Goal: the pressure that brings the lattice parameter a of MgB2 (P6/mmm) to 2.9916 Å, within 0.0040 Å. Each run is a calculation with LDA in VASP. The setup allows runs at 0, 5, 10 and 20 GPa, with no settings in between or beyond these.

The first run, at 0 GPa, gives 3.0365 Å. The value so far is too high. Since pressure usually shortens the lattice parameters, the next run moves to 5 GPa, which gives 3.0126 Å. Linearly, the last two runs point to about 9.4 GPa. The run at 10 GPa, as close as the settings allow, gives 2.9921 Å. With this result inside the tolerance, the search is complete after three runs.

Below is the full list of these runs, in the order in which they were run.

```
pressure (GPa)	a (Å)
0	3.0365
5	3.0126
10	2.9921
```